Here we search for the uniaxial strain along z that gives CsPbBr3 (cubic perovskite) an energy above the undeformed crystal of 3.8 meV/atom, to within 0.3 meV/atom. The calculations are done with PBE, using the unnamed code. To answer this, we work with a short list of settings: -3, -2.4, -1.8, -1.2 and -0.6 %. No other settings can be used for the runs.

To start, we run the calculation at -0.6 %. It gives 0.2 meV/atom. The value so far is too low. We know that the energy rises as the crystal is deformed further, so the next setting should lie on the side this points to. We try -1.8 %, which gives 2.0 meV/atom. We are closer now, though not yet there. Continuing the same way to -2.4 % gives 3.6 meV/atom. This is close enough to the target of 3.8 meV/atom, so the search ends after three runs.